Which share of In replaced by Al brings the shear modulus of GaIn3P4 (Pm) to 52 GPa within 1 GPa? r2SCAN runs in the unnamed code decide it. Settings other than 0, 33.3, 66.7 and 100 % cannot be run.

At 0 % the result is 38 GPa.

With the first run at an end of the range and its value too low, only one direction is left. Running 33.3 % gives 42 GPa.

Still short of the target. Continuing to 66.7 % gives 46 GPa.

Moving further the same way, to 100 %: 52 GPa.

This is within tolerance, and the search ends after four runs.